We want the biaxial strain in the plane normal to [001] at which BaTiO3 (cubic perovskite) has a pressure of 3.1 GPa, within 0.4 GPa. The calculations for this are done with LDA in the unnamed code. One practical point before we go on: calculations can be done only at -3, -1.8, -1.2 and −0.6 %.

Our first run is at −0.6 %. It gives 1.6 GPa.
The value so far is too low. Since stretching a crystal lowers the pressure in it, the next run uses −1.8 %, and it gives 5.1 GPa.
The linear estimate from the last two runs is about −1.11 %. The closest setting we can use is −1.2 %, which gives 3.3 GPa.
That is close enough to the target of 3.1 GPa, so the search stops here after three runs.